Target: band gap of Zn2SiGeN4 (P2_1) equal to 2.608 eV within 0.007 eV, varying shear strain between [001] and [010]. Method PBEsol, code VASP. There are no runs outside 0, +2.25, +4.5 and +6.75 %, so intermediate settings cannot be checked.

First run, at +6.75 %: 2.533 eV. Too low at the extreme setting means the remaining settings are all on one side. The next run uses +4.5 % and returns 2.606 eV. The target was 2.608 eV, and this result is within the tolerance, which ends the search.